The question is which biaxial strain in the (0001) plane brings the minimum direct gap of GaAl3As4 (R3m) to 1.37 eV, within 0.01 eV. Calculations with PBEsol in Quantum ESPRESSO answer it. Runs are possible only at -3, -2, -1 and 0 %.

Starting at 0 % yields 1.17 eV. The first setting lay at the edge of the range. The resulting value was too low. The search could only continue in one direction. It continued with −2 %. The value there is 1.33 eV.

Right direction, too small a step. The next setting is −3 %. It yields 1.37 eV. This meets the target of 1.37 eV within the tolerance. The search stops after three runs.

For reference, each run from the steps above is listed here in sequence.

```
strain (%)  minimum direct gap (eV)
0                              1.17
−2                             1.33
−3                             1.37
```